Finding the pressure that gives TiAl2PbO6 (I-42m) a desired lattice parameter a

The question addressed here is at which pressure the lattice parameter a of TiAl2PbO6 (I-42m) reaches 5.1647 Å, within 0.0100 Å, and it is answered by MACE-MPA-0 calculations in MACE. Calculations are available only at 0, 5, 10, 15 and 20 GPa, so the answer can be given only in terms of these settings.

The first run, at 0 GPa, gives 5.3135 Å.

It is established that pressure usually shortens the lattice parameters. As the value found up to this point is too high, the search continued at 10 GPa, where the calculation gave 5.1620 Å. No further calculation is required, as this result already lies within the tolerance.